Here we look for a crystal with a bulk modulus of 212 GPa, within 4 GPa, among 14 crystals that contain nitrogen. One candidate at a time is calculated with PET-MAD-S 1.6+D3(BJ) using UPET.

From earlier calculations we already know the volume per atom of each candidate. The table lists them.

| candidate | volume per atom (Å³) |
|---|---|
| Al2PN (P3m1) | 14.72 |
| ScGaInN3 (P3m1) | 10.92 |
| YSc2Al3N6 (P2/m) | 10.78 |
| Al2BP2N (P3m1) | 13.89 |
| InN (wurtzite) | 15.40 |
| LuSc3N4 (P-43m) | 14.74 |
| LuScInN3 (Imm2) | 12.25 |
| YGa2N3 (P-3m1) | 10.93 |
| Si3Sn3N8 (P-6) | 12.99 |
| Ga3In2N5 (C2) | 12.79 |
| SiGe5N8 (F-43m) | 9.49 |
| Al2InP2N (P3m1) | 18.37 |
| ZnSiN2 (P3m1) | 10.31 |
| SiGe4SnN8 (Pm) | 12.47 |

Among crystals that contain nitrogen, those with a larger volume per atom have mostly shown a lower bulk modulus in earlier results. That rule guides the choice here.

To start, we calculate ScGaInN3 and obtain 224 GPa. The value lies above the target. A crystal with a larger volume per atom is therefore next: YGa2N3, whose volume per atom is 10.93 Å³. It gives 215 GPa. This is the crystal we were looking for, so the search is finished.